Which of the crystals of space group R3m has the wanted minimum optical phonon frequency

Search over 9 crystals of space group R3m for a minimum optical phonon frequency of 34.72 cm⁻¹, within 1.00 cm⁻¹. Method: RPBE. Program: SIESTA 5.4.2. One candidate per run. The volume per atom of each candidate is known from earlier calculations. The table lists them.

| candidate | volume per atom (Å³) |
|---|---|
| Li3GaIn | 18.130 |
| ZnHgSeS | 25.892 |
| ZnHgTeSe | 31.858 |
| AlInBi2 | 38.203 |
| CsLaNF | 24.167 |
| Mg2Zn3Cd2Se7 | 27.328 |
| AlInAs2 | 27.595 |
| Mg4TeSe3 | 30.238 |
| MgSnAs2 | 30.207 |

For crystals of space group R3m, earlier results indicate that the minimum optical phonon frequency is mostly lower where the volume per atom is larger. The search uses this to decide which candidate to try.

1. Run 1 is Li3GaIn. Its minimum optical phonon frequency comes out as 104.19 cm⁻¹.
2. The result is above the target. ZnHgTeSe has a larger volume per atom (31.858 Å³) and is tried next. It gives 18.63 cm⁻¹.
3. A linear estimate from the last two results gives a volume per atom of about 29.276 Å³. The nearest candidate left is MgSnAs2 (30.207 Å³). Result: 48.05 cm⁻¹.
4. The last two results, joined by a straight line, point to a volume per atom of about 30.955 Å³. Mg4TeSe3, at 30.238 Å³, is the closest left. It gives 34.11 cm⁻¹.

This crystal meets the target. Done.